# On the biaxial strain in the (001) plane required for a target volume per atom in YSc4AlN6 (P4mm)

Calculations with PBEsol in Quantum ESPRESSO 7.5 serve to establish the biaxial strain in the (001) plane at which YSc4AlN6 (P4mm) attains a volume per atom of 11.693 Å³, within 0.030 Å³. The available runs are restricted to the settings -2, -1, 0, +1 and +2 %.

The search starts at 0 %, where the result is 11.387 Å³. The last value was too low. Because stretching a crystal usually gives it more volume, the search continued at +1 %, where the value is 11.536 Å³. The last two results, joined by a straight line, reach the target at roughly +2.1 %. At +2 %, the nearest available setting, the result is 11.699 Å³. The result agrees with the target of 11.693 Å³ within the tolerance, so no further run is needed.